Which of 12 single layers has an ionisation energy of 7.24 eV, within 0.09 eV? We calculate the ionisation energy one candidate at a time with vdW-DF-cx in Quantum ESPRESSO. The crystal structures used here had been relaxed beforehand with PBE.

We already have the band gap for all candidates from earlier calculations. Here they are:

```
candidate  band gap (eV)
Ge4TeSe3            1.03
BiSbTe2Se           0.71
Y2Te3               1.20
Y2Se3               2.09
Y2S3                2.55
Hf2SeS3             0.95
Hf2Se3S             0.67
GeSe                1.17
HfS2                1.32
Ge2TeSe             0.99
Ge4Te3Se            0.92
HfSeS               0.69
```

Past results for single layers point the way: a larger band gap has mostly come with a higher ionisation energy, and the choice follows from that.

The search begins with Y2Se3. Its ionisation energy is 6.76 eV. Too low a value calls for a larger band gap. The candidate Y2S3, with 2.55 eV, is calculated next and gives 7.21 eV. With that, the crystal we were after is found, after two runs.